Screening crystals of space group Pmm2 that contain phosphorus for a target effective hole mass

We want to find, among 13 crystals of space group Pmm2 that contain phosphorus, one whose effective hole mass is 0.22 mₑ to within 0.02 mₑ. Each candidate is calculated in turn with r2SCAN in the unnamed plane-wave code.

We start from the minimum direct gap of each candidate, which earlier calculations provide, as shown in the following table.

| candidate | minimum direct gap (eV) |
|---|---|
| In3As2P | 0.35 |
| Ga6Sb5P | 0.30 |
| Al6Sb5P | 1.02 |
| AlTlAsP | 0.47 |
| AlGa3Sb3P | 0.53 |
| Ta2NbPO10 | 1.16 |
| Al3BAsP3 | 1.09 |
| AlGaSbP | 0.73 |
| Al2In4AsP5 | 1.56 |
| Al5InP6 | 1.72 |
| AlGaAsP | 1.81 |
| GaInAsP | 0.73 |
| Al2Ga4AsP5 | 1.88 |

The choice is guided by a pattern seen in earlier results for crystals of space group Pmm2 that contain phosphorus: a larger minimum direct gap mostly comes with a larger effective hole mass.

1. A first calculation for AlGaAsP gives an effective hole mass of 0.25 mₑ.
2. Because the result is too high, we choose Al5InP6 next, whose minimum direct gap of 1.72 eV is smaller. Its value is 0.46 mₑ.
3. For Al5InP6 the result went away from the target despite its minimum direct gap, a reminder that the rule of thumb is only rough. The search continues. Because the result is too high, we choose Al2In4AsP5 next, whose minimum direct gap of 1.56 eV is smaller. Its value is 0.23 mₑ.

Since the result agrees with the target value, 0.22 mₑ, within the tolerance, this is the crystal we wanted.